For NbMo (Cmmm), we want a Fermi velocity of 7.082 ×10⁵ m/s (within 0.090 ×10⁵ m/s) and ask which biaxial strain in the (100) plane gives it. Calculations with r2SCAN in GPAW were used to find out. Only the settings -1.5, 0, +1.5 and +3 % were possible for the runs.

The first run, at 0 %, gives 7.622 ×10⁵ m/s.

Since this is too high and we do not yet know which way the value changes, we also ran +1.5 %, which gives 7.258 ×10⁵ m/s.

The last step went the right way but not far enough, so we went on to +3 %. It gives 6.796 ×10⁵ m/s.

So the search ends without a match. The results for the neighbouring settings +1.5 % and +3 % bracket 7.082 ×10⁵ m/s, but both are outside the tolerance. We report +1.5 %, which is closest with 7.258 ×10⁵ m/s. A straight-line estimate between the two gives about +2.1 %.

For reference, the following table collects every run described above in the order they were done.

| strain (%) | mean Fermi velocity (×10⁵ m/s) |
|---|---|
| 0 | 7.622 |
| 1.5 | 7.258 |
| 3 | 6.796 |